For HfTi2VO8 (Cmmm), we look for the biaxial strain in the (010) plane at which the volume per atom comes to 10.555 Å³, allowing a deviation of 0.030 Å³. Each run uses LDA in VASP. Calculations are available only at the following settings: -1.6, -0.8, 0, +0.8 and +1.6 %.

A first calculation at 0 % returns 10.422 Å³.

So far the result is too low. We know that stretching a crystal usually gives it more volume. Following that, the next run uses +0.8 % and yields 10.561 Å³.

This is within the tolerance, so the search ends.

An interpolated estimate for exactly 10.555 Å³ is about +0.765 %.